### BaMg2P2 (P-3m1): biaxial strain in the (0001) plane needed for a given minimum direct gap

Goal: find the biaxial strain in the (0001) plane at which the minimum direct gap of BaMg2P2 (P-3m1) reaches 1.718 eV, within 0.006 eV. Calculated with PBEsol in VASP 6.6.1. Settings are limited to 0, +0.75, +1.5 and +2.25 %. Other values cannot be run.

Started at 0 %. Result: 1.704 eV. The first run used the setting at one end of the range. Its value was too low. Only settings on one side are left, so +1.5 % is next. It gives 1.762 eV. Target lies between the results at 0 % and +1.5 %. Next: +0.75 %, in between. It gives 1.734 eV. 0 % and +0.75 % are neighbours, and the target of 1.718 eV falls between their results. Neither is close enough. The search ends without a match. Best is 0 %, at 1.704 eV. Linear interpolation gives about +0.35 % for the target.